Which biaxial strain in the (0001) plane brings the band gap of Sc2Te2Se (R-3m) to 0.56 eV? We accept results within 0.01 eV. Each run is done with VASP at the r2SCAN+rVV10 level. Only the settings 0, +0.8, +1.6 and +2.4 % are available for runs.

The search begins at 0 %, with a result of 0.46 eV.

Run one sat at the edge of the available settings. The value it gave was too low. So the search can only move one way from here. Next up is +0.8 %, which gives 0.56 eV. That is close enough to 0.56 eV. We stop after two runs.